Choice of biaxial strain in the (001) plane for a set basal-plane Drude plasma energy of AlNi (CsCl type)

Which biaxial strain in the (001) plane gives AlNi (CsCl type) a basal-plane Drude plasma energy of 7.184 eV? The tolerance is 0.008 eV. Runs with r2SCAN in the unnamed plane-wave code settle this. Only the settings -1.5, -0.75, +0.75 and +1.5 % are available for runs.

The search starts at +0.75 %. The value there is 7.314 eV. This is too high. One run does not show which way to go. A second run at -0.75 % gives 7.223 eV. A linear estimate from the last two runs puts the target near -1.39 %. The run is made at -1.5 %, the closest setting. The result is 7.179 eV. This is close enough to the target. No further runs are needed.